**Finding the biaxial strain in the (0001) plane for a target strain normal to the plane in Ti6GaAs (P-6m2)**

The workflow varies the biaxial strain in the (0001) plane for Ti6GaAs (P-6m2). It stops when the calculated strain normal to the plane is within 0.100 % of 1.062 %. All runs use PBEsol in GPAW. The available settings are limited to -2, -1, +1 and +2 %.

The first run is at −1 %. It gives 0.698 %. The current value is too low. It is known that a crystal that is stretched in a plane usually gets thinner across it. The search therefore moves to −2 %, which gives 1.405 %. Between −2 % and −1 % there is no further setting to try. The target of 1.062 % falls between their two results, but both miss the tolerance. The best available setting is −2 %, which gives 1.405 %. A linear estimate puts the target at roughly −1.5 %.